Goal of this search: a band gap of 2.175 eV for Zr2BrN2Cl (Pmm2), with a tolerance of 0.010 eV. The setting varied is biaxial strain in the (001) plane. Calculations use r2SCAN in Quantum ESPRESSO. Before these calculations, the crystal structures had been relaxed with another method, PBE+D3(BJ). We may pick from -0.8, 0, +0.8 and +1.6 %. No other setting can be run.

First try: -0.8 %. This gives 2.336 eV. The first run used the setting at one end of the range. Its result was too high. Only settings on one side remain, so +0.8 % comes next. It gives 2.179 eV. It meets the tolerance. In total the search took two runs.